Among 15 crystals that contain cobalt, one with a density of 9.19 g/cm³, within 0.10 g/cm³, is sought. Candidates are calculated one at a time with PBEsol in CP2K 2026.2.

For all candidates, the mean atomic mass is known in advance:

```
candidate              mean atomic mass (u)
TiCoBi (half-Heusler)                   105
Co3IrSi4 (R3)                            60
Al2CoRu (P4/mmm)                         53
LuCoTeSe (P3m1)                         110
MnCoSb (half-Heusler)                    79
Co5Si3Ge2 (P2/m)                         52
NbCo2Pt (P4/mmm)                        101
FeCoB2 (Amm2)                            34
TiCoSi (half-Heusler)                    45
TaCoSi (half-Heusler)                    89
In8CoCuPd2 (I4/mmm)                     104
CoPtRuSi6 (I4mm)                         58
CoNi2PdSi2Ge2 (Pm)                       61
Co2SiGe (P2_1)                           55
Y2In8Co (P4/mmm)                        105
```

For crystals that contain cobalt, earlier results show that a higher mean atomic mass mostly goes with a higher density, and this guides the choice.

For Y2In8Co, the first candidate, the density comes out as 7.73 g/cm³. This result is too low, so a crystal with a higher mean atomic mass is taken next: LuCoTeSe, with a mean atomic mass of 110 u. It gives 9.21 g/cm³. The crystal sought is thus found, its value meeting the target of 9.19 g/cm³ within the tolerance.